Our question: among 14 crystals that contain carbon, which one has a formation energy of 1.33 eV/atom, to within 0.10 eV/atom? Each candidate is calculated separately with PBE in CP2K. The table below lists the volume per atom of each candidate, taken from earlier calculations.

```json
[
  {"candidate": "GeSnPb7C7", "structure": "P3m1", "volume per atom (Å³)": 20.33},
  {"candidate": "Ti3InC", "structure": "Pm-3m", "volume per atom (Å³)": 15.33},
  {"candidate": "TaMoSnC", "structure": "Pmm2", "volume per atom (Å³)": 18.56},
  {"candidate": "TaNb2VC2", "structure": "Cm", "volume per atom (Å³)": 13.43},
  {"candidate": "Ga4C", "structure": "P-43m", "volume per atom (Å³)": 16.85},
  {"candidate": "Zr2HfC3", "structure": "P-3m1", "volume per atom (Å³)": 12.76},
  {"candidate": "Zr2Hf4CN5", "structure": "Cm", "volume per atom (Å³)": 11.97},
  {"candidate": "ZrMoCN", "structure": "P-3m1", "volume per atom (Å³)": 11.64},
  {"candidate": "Si3GeSnC3", "structure": "Cm", "volume per atom (Å³)": 14.49},
  {"candidate": "Sc3InC", "structure": "Pm-3m", "volume per atom (Å³)": 18.83},
  {"candidate": "Hf4Nb2C3N3", "structure": "Pm", "volume per atom (Å³)": 11.75},
  {"candidate": "WSiC2", "structure": "P-4m2", "volume per atom (Å³)": 11.90},
  {"candidate": "Zr3CN2", "structure": "I4/mmm", "volume per atom (Å³)": 12.41},
  {"candidate": "Si3Pb2C5", "structure": "R3m", "volume per atom (Å³)": 13.49}
]
```

A useful pattern from earlier results: among crystals that contain carbon, a larger volume per atom mostly comes with a higher formation energy. We will use this as a guide.

Starting with Ti3InC, we get a formation energy of -0.59 eV/atom. The result is below the target. Following the rule of thumb, we move to a larger volume per atom and choose GeSnPb7C7 (20.33 Å³), which gives 1.34 eV/atom. This lies within the tolerance, so the search ends with this crystal.